Search over biaxial strain in the (010) plane for a target volume per atom of Ca2TiPtO6 (C2/m)

At which biaxial strain in the (010) plane does Ca2TiPtO6 (C2/m) reach a volume per atom of 11.36 Å³, within 0.02 Å³? This is determined by calculations with MACE-MPA-0+D3(BJ) in MACE 0.3.16. Runs exist for -1, -0.5, 0, +0.5 and +1 % only. Other settings are not covered.

Run 1: 0 %, result 11.29 Å³. +1 % is chosen next. The value so far is too low, and stretching a crystal usually gives it more volume. The run with +1 % gives 11.45 Å³. A linear estimate based on the last two runs gives +0.44 %. The closest available setting is +0.5 %. It yields 11.37 Å³. This is within the tolerance, and the search ends.